## Finding the thickness of a film with (100) faces at which HfTiN (Cmmm) reaches a given mean nearest-neighbour distance

The question is this. At which thickness of a film with (100) faces does the mean nearest-neighbour distance of HfTiN (Cmmm) reach 2.1063 Å, within 0.0005 Å? Calculations with PBEsol in VASP 6.6.1 will answer it. The choice of setting is limited. A run can be made at 3.5, 7, 10.4 and 13.9 Å only.

We begin at 3.5 Å. The result is 2.0914 Å.

The value from the first run is too low. That run used the outermost setting, so nothing lies further in that direction. We therefore turn to 10.4 Å, and obtain 2.1062 Å. That value falls within the tolerance, and the search stops here.